Calculations with vdW-DF3-opt2 in Quantum ESPRESSO serve to find the biaxial strain in the (001) plane at which the volume per atom of MgZnS2 (P-4m2) equals 21.224 Å³ within 0.020 Å³. Runs could be performed at -0.75, 0, +0.75 and +1.5 % and at no other settings.

The initial run at 0 % yields 21.097 Å³. It is known that stretching a crystal usually gives it more volume. As the current value is too low, the next run uses +1.5 % and gives 21.313 Å³. A straight line through the last two runs reaches the target at about +0.88 %. The nearest available setting, +0.75 %, gives 21.210 Å³. This falls within the tolerance, which concludes the search.